### Tuning the density of states near the Fermi level of Ta3Nb4VN8 (Cm) by share of N replaced by C

Which share of N replaced by C gives Ta3Nb4VN8 (Cm) a density of states near the Fermi level of 0.724 states/eV per atom within 0.030 states/eV per atom? Calculations with PBEsol in the unnamed code answer this. Calculations are available only at 0, 25, 62.5, 75 and 100 %.

We start at 25 % and obtain 0.354 states/eV per atom. The value is below the target. To see the direction of change, the next run is at 0 %, which gives 0.125 states/eV per atom. A straight line through the last two runs reaches the target at about 65 %. The nearest available setting is 62.5 %, which gives 0.583 states/eV per atom. By a linear estimate, the target lies at about 82 %. The next run uses 75 %, the nearest available, and gives 0.649 states/eV per atom. A straight line through the two latest results crosses the target at roughly 89 %. With 100 % as the nearest available setting, the run gives 0.735 states/eV per atom. This meets the target within the tolerance, which ends the search.